This entry searches 11 crystals that contain magnesium for a density of 4.14 g/cm³, allowing a deviation of 0.20 g/cm³. Each candidate is calculated separately with PBEsol in VASP. The mean atomic mass is already known for each candidate and is listed below:

| candidate | mean atomic mass (u) |
|---|---|
| MgSnSbP (I2_12_12_1) | 73.94 |
| Li4Mg4AsP3 (P-43m) | 24.40 |
| La4MgZnO8 (Cmmm) | 55.24 |
| MgF2 (P6_222) | 20.77 |
| Mg3Zn2CdS6 (C2) | 42.37 |
| Mg2VBO6 (R3) | 20.64 |
| Mg7SeS6 (Imm2) | 31.53 |
| MgCd3 (Cu3Au type) | 90.38 |
| MgZn3Ge4Te12 (Pm) | 102.11 |
| MgZn4Te2Se3 (R3m) | 77.79 |
| Mg3TeSe2 (P3m1) | 59.74 |

Within crystals that contain magnesium, earlier calculations show that a higher density mostly accompanies a higher mean atomic mass. Candidates are chosen with this in mind.

The search begins with Mg3Zn2CdS6. Its density is calculated to be 3.24 g/cm³. Being too low, this result points to a crystal with a higher mean atomic mass. The choice falls on Mg3TeSe2 (59.74 u), which yields 3.49 g/cm³. Since the value is too low, MgSnSbP is calculated next, its mean atomic mass (73.94 u) being higher. The result is 4.22 g/cm³. This crystal therefore meets the requirement, and the search ends.